## Candidates among crystals that contain niobium for a required density of states near the Fermi level

Which of 14 crystals that contain niobium has a density of states near the Fermi level of 1.012 states/eV per atom, within 0.030 states/eV per atom? The density of states near the Fermi level is calculated with PBE in SIESTA, one candidate at a time. Earlier calculations have given the mean nearest-neighbour distance for every candidate. These values are collected below.

```json
[
  {"candidate": "TaNbN2 (Pmm2)", "mean nearest-neighbour distance (Å)": 2.2274},
  {"candidate": "NbGe3 (Pm-3n)", "mean nearest-neighbour distance (Å)": 2.6841},
  {"candidate": "Ta3Nb2C5 (C2/m)", "mean nearest-neighbour distance (Å)": 2.2318},
  {"candidate": "Ca2HfNbO6 (P4/mmm)", "mean nearest-neighbour distance (Å)": 2.1917},
  {"candidate": "Ti4Nb2CN (P-3m1)", "mean nearest-neighbour distance (Å)": 2.3210},
  {"candidate": "TaNb2WC4 (R3m)", "mean nearest-neighbour distance (Å)": 2.2168},
  {"candidate": "TaNb2W (F-43m)", "mean nearest-neighbour distance (Å)": 2.8352},
  {"candidate": "Nb3W2 (Fmmm)", "mean nearest-neighbour distance (Å)": 2.7740},
  {"candidate": "NbMo (CsCl type)", "mean nearest-neighbour distance (Å)": 2.7998},
  {"candidate": "NbVO4 (Cmmm)", "mean nearest-neighbour distance (Å)": 2.0015},
  {"candidate": "TaNbCN (P4/mmm)", "mean nearest-neighbour distance (Å)": 2.2235},
  {"candidate": "Hf7Nb2 (P-6m2)", "mean nearest-neighbour distance (Å)": 2.9178},
  {"candidate": "Hf4NbN5 (R-3m)", "mean nearest-neighbour distance (Å)": 2.2536},
  {"candidate": "TiNbCN (P4/mmm)", "mean nearest-neighbour distance (Å)": 2.1896}
]
```

The choice is guided by earlier results for crystals that contain niobium, in which the density of states near the Fermi level is mostly higher where the mean nearest-neighbour distance is larger.

1. Starting with NbMo, the result is 0.604 states/eV per atom.
2. The value falls short of the target. Next, Hf7Nb2 is chosen for its larger mean nearest-neighbour distance (2.9178 Å), and 1.009 states/eV per atom is obtained.

This crystal is accordingly taken as the one that was looked for, and no further crystals are examined.